Finding the strain along [111] under uniaxial stress that sets the mean nearest-neighbour distance of SrTiO3 (cubic perovskite)

This search looks for the strain along [111] under uniaxial stress at which the mean nearest-neighbour distance of SrTiO3 (cubic perovskite) comes to 2.067 Å, within 0.001 Å. Each run uses LDA in VASP. Only the values -4.5, -3, -1.5 and 0 % can be sampled in the calculations.

At 0 %, the first run gives 2.091 Å. The last value was too high. It is known that stretching a crystal usually moves its atoms apart. This points to -1.5 % as the next setting. The run gave 2.082 Å. The last two runs, joined by a straight line, point to about -4.0 %. At -4.5 %, the nearest available setting, the result is 2.067 Å. This result lies close enough to the target of 2.067 Å. The search stops after three runs.